**Which share of Ba replaced by Sr yields the wanted lattice parameter c in BaLiP (P6_3/mmc)**

The goal is the share of Ba replaced by Sr at which BaLiP (P6_3/mmc) has a lattice parameter c of 7.7998 Å, to within 0.0300 Å. Each run uses LDA in GPAW. The choice of setting is limited to 0, 25, 50, 75 and 100 %.

Start at 25 %. This gives 8.3195 Å. The value is too high. One run cannot tell the direction. We try 75 % next and get 7.9840 Å. The last step went the right way, but not far enough. We go further, to 100 %, and get 7.8198 Å. Close enough to the target of 7.7998 Å. The search ends after three runs.